Selection of a crystal from crystals that contain oxygen for a set density

The aim was to find which of 13 crystals that contain oxygen had a density of 4.001 g/cm³, within 0.200 g/cm³. The density was calculated with SevenNet-l3i5 in SevenNet for one candidate at a time. Values of the mean atomic mass, already known for every candidate, are given in the table below.

| candidate | mean atomic mass (u) |
|---|---|
| TaNbV2O10 (P4) | 38.3 |
| Rb6AlInO6 (Cm) | 53.6 |
| ZrHf2GeO8 (Pm) | 54.1 |
| TiVO4 (Cmmm) | 27.1 |
| Hf4TeS3O20 (Pm) | 44.9 |
| NaZnCO3F (P-6m2) | 23.9 |
| BaMnO3 (P6_3/mmc) | 48.1 |
| MgTaNbO6 (P-42_1m) | 43.8 |
| MgO (P6_3/mmc) | 20.2 |
| NaZr2BiO6 (P4/mmm) | 51.0 |
| Ca2ScNbO6 (I4/m) | 31.4 |
| ZrWO4 (Pc) | 56.5 |
| LiNbO3 (R3m) | 29.6 |

In earlier results for crystals that contain oxygen, crystals whose mean atomic mass was higher mostly also had a higher density. Candidates were chosen with this in mind.

NaZr2BiO6 was calculated first, and its density was found to be 5.911 g/cm³. The value lay above the target, so the search moved to a lower mean atomic mass. For TaNbV2O10, with 38.3 u, the calculation gave 4.553 g/cm³. A linear estimate based on the last two results gave a mean atomic mass of about 33.1 u. The candidate Ca2ScNbO6, with 31.4 u, was closest and resulted in 4.085 g/cm³. With this result the search was complete, as the crystal met the target.